Which of 10 crystals of two elements has a band gap of 5.78 eV, to within 0.20 eV? To answer this, the band gap is calculated candidate by candidate with B3LYP, using VASP.

Already available for every candidate is the mean atomic mass, listed in the following table.

<table>
<tr><th>candidate</th><th>mean atomic mass (u)</th></tr>
<tr><td>InP (zinc blende)</td><td>73</td></tr>
<tr><td>TiAs (CsCl type)</td><td>61</td></tr>
<tr><td>PtSe (WC type)</td><td>137</td></tr>
<tr><td>CuI (zinc blende)</td><td>95</td></tr>
<tr><td>NaCl (CsCl type)</td><td>29</td></tr>
<tr><td>SiO (CsCl type)</td><td>22</td></tr>
<tr><td>BN (Fmm2)</td><td>12</td></tr>
<tr><td>PbTe (CsCl type)</td><td>167</td></tr>
<tr><td>MgO (zinc blende)</td><td>20</td></tr>
<tr><td>Ta2N (CdI2 type)</td><td>125</td></tr>
</table>

For crystals of two elements, earlier results indicate that a higher mean atomic mass mostly comes with a smaller band gap, so the next candidate is picked accordingly. The first candidate is SiO, for which the band gap comes out as 1.71 eV. This is too low, so the next candidate should have a lower mean atomic mass. We choose BN, whose mean atomic mass is 12 u, and obtain 6.20 eV. By a straight line through the last two results, the target lies near a mean atomic mass of 13 u. MgO comes closest among the rest (20 u) and gives 5.70 eV. That agrees with the target of 5.78 eV closely enough, so this is the crystal in question, and the search stops.